The target is a maximum zone-centre phonon frequency without LO shift of 1305 cm⁻¹ for BN (single layer), with an accepted deviation of 8 cm⁻¹. The required biaxial strain in its plane is found from a series of r2SCAN calculations in VASP 6.6.1. Runs are possible at the following settings only: 0, +1, +2 and +3 %.

A first calculation at +2 % yields 1254 cm⁻¹.

Because a single run gives no indication of how the setting should be changed to raise the value, a second run is performed at +3 %. The result is 1202 cm⁻¹.

A linear estimate places the target at about +1.0 %. Since +1 % is the nearest setting available, the next run is made there, with a result of 1308 cm⁻¹.

This is within the tolerance around the target of 1305 cm⁻¹, and the search is ended after three runs.